We are looking for a crystal among 9 point defects in crystals that contain mercury with a change in volume per atom of 5.767 %, give or take 0.200 %. Each candidate is calculated in turn with PBEsol in GPAW.

For each candidate, the distance to the site's neighbours is already known from earlier calculations:

```
candidate   crystal structure                      defect  mean distance to neighbours (Å)
CdHg5SeS5                P3m1                      20% Bi                             2.89
Cu2HgSiTe4              I-42m   B-doped, cell of 32 atoms                             2.30
Cd2HgTe3                 P3m1                      25% Ga                             2.74
ZnCd2HgS4                P3m1  Al-doped, cell of 32 atoms                             2.30
Hg5Te4S                  Imm2                      25% Bi                             2.84
Cd2HgSe2S                Imm2  Ga-doped, cell of 30 atoms                             2.42
Cd3HgSe2S2               P3m1  Ga-doped, cell of 32 atoms                             2.49
Hg4Pt                   Im-3m                      25% Mg                             2.62
Cu2HgGeS4               I-42m                      10% Cd                             2.51
```

Earlier results for point defects in crystals that contain mercury show that those with a larger distance to the site's neighbours mostly have a larger change in volume per atom. We use that to pick the next candidate.

1. Our first calculation is for Cd2HgTe3 with 25% Ga. The result is -0.669 %.
2. To bring the value up, we choose a crystal with a larger distance to the site's neighbours, namely CdHg5SeS5 with 20% Bi (2.89 Å). The result is 5.761 %.

The result falls inside the tolerance, so this crystal is the one we were after.